## Dependence of the transverse strain of SrIn2P2 (P6_3/mmc) on the strain along [0001] under uniaxial stress

A search was made for the strain along [0001] under uniaxial stress at which the transverse strain of SrIn2P2 (P6_3/mmc) equals -0.58 % to within 0.07 %, using PBEsol as implemented in VASP 6.6.1. Only the settings -3, -1.5, +1.5 and +3 % can be examined, as the runs are restricted to these values.

The search begins at -1.5 %, where the value is 0.35 %. Because a crystal that is stretched in one direction usually shrinks across it, a result that is too high points to the side of the range where +3 % lies, and the run at that setting gave -0.62 %. This is close enough to the target of -0.58 %, and the search ended after two runs. Exactly -0.58 % would correspond, by interpolation between the runs, to roughly +2.81 %.